**Which of the crystals of three elements has the elastic constant C44 we want**

Out of 9 crystals of three elements, which one has an elastic constant C44 of 156.1 GPa, within 2.0 GPa? We calculate elastic constant C44 one candidate at a time with MACE-MPA-0 in MACE 0.3.16.

From earlier calculations we already know the volume per atom for every candidate. The table lists them.

```
candidate  structure  volume per atom (Å³)
ZrPb2O6        P-3m1                 12.57
Hf4TeS7          R3m                 24.37
TiNbRu2      Heusler                 15.28
TiCrC           P3m1                 11.20
NiAg2Sn        F-43m                 17.08
Ta3VC2      P6_3/mmc                 13.38
SrSi2Pb2       P-3m1                 28.74
Na6CS          P-6m2                 22.00
InAlN2        P4/mmm                 10.96
```

Here's a helpful pattern: among crystals of three elements, the volume per atom and the elastic constant C44 tend to move in opposite directions. A larger volume per atom mostly means a lower elastic constant C44.

The first candidate is NiAg2Sn, which gives 37.2 GPa.

Since the result is below the target, we pick InAlN2 with its smaller volume per atom of 10.96 Å³. That gives 157.0 GPa.

That matches the target of 156.1 GPa within the tolerance, so this crystal is the one we wanted.